The target is a density of 6.05 g/cm³ for Ba2ZrTiO6 (P4/mmm), with an accepted deviation of 0.02 g/cm³. The required pressure is found from a series of PBE calculations in VASP. Runs are restricted to the settings 0, 2.5, 5 and 10 GPa.

Starting at 0 GPa, the first result is 5.96 g/cm³.

So far the result is too low. It is known that pressure raises the density. The search is therefore moved to 5 GPa, and 6.14 g/cm³ is obtained.

A linear estimate places the target at about 2.5 GPa. Since 2.5 GPa is the nearest setting available, the next run is made there, with a result of 6.05 g/cm³.

This result is accepted as within the tolerance, and the search is concluded.